The search runs over 9 films that contain phosphorus. The target ionisation energy is 5.1 eV, within 0.1 eV. One candidate at a time gets a PBE calculation in CP2K. Before these calculations, the crystal structures had been relaxed. The method for that was r2SCAN. From earlier calculations, we already know the band gap of each candidate. Here they are.

| candidate | crystal structure | film | band gap (eV) |
|---|---|---|---|
| In2AsP(11-20) | R3m | 4.2 Å | 1.74 |
| Al3AsPN(11-20) | P3m1 | 3.7 Å | 1.66 |
| Ag3PS4(100) | Pmn2_1 | 11.3 Å | 1.78 |
| Sr3P4(010) | Fdd2 | 4.3 Å | 1.36 |
| Al2BAsP2(100) | Imm2 | 7.3 Å | 1.02 |
| Al7As5P2(110) | – | 14 Å, P at the surface | 0.87 |
| GaIn4P5(11-20) | R3m | 6.1 Å | 0.70 |
| Ga4SbAsP2(11-20) | R3m | 10.2 Å | 0.67 |
| LuPO4(110) | I4_1/amd | 4.8 Å | 4.29 |

For films that contain phosphorus, a larger band gap mostly goes with a higher ionisation energy. That is what earlier results show. So it guides which candidate we pick.

First up is Al7As5P2(110), which gives 5.4 eV. The value is above the target. Next comes a crystal with a smaller band gap: Ga4SbAsP2(11-20), at 0.67 eV. Its result is 4.8 eV. Below target. We go to GaIn4P5(11-20), with its larger band gap of 0.70 eV, and get 5.3 eV. Start with the rule that guided the search. Combined with our results, it says the band gap should lie between 0.67 eV and 0.70 eV. Then compare that with the candidates still untried. There is no overlap. The nearest we came was 5.3 eV, for GaIn4P5(11-20). So we stop here without finding the crystal we wanted.